At which biaxial strain in the (001) plane does the volume per atom of GeO2 (rutile) come to 9.71 Å³, within 0.01 Å³? We answer this with calculations using AM05 in SIESTA. The setup permits runs at -1, -0.5, 0, +0.5 and +1 %. No intermediate or further settings enter the calculation.

At 0 %, the first calculation yields 9.69 Å³.

The current value is too low. Since stretching a crystal usually gives it more volume, the search moves to +0.5 %, which gives 9.75 Å³. No setting meets the tolerance. The results for 0 % and +0.5 %, which are neighbours, bracket the target of 9.71 Å³. We report 0 %, with 9.69 Å³, as the closest, and linear interpolation places the target near +0.17 %.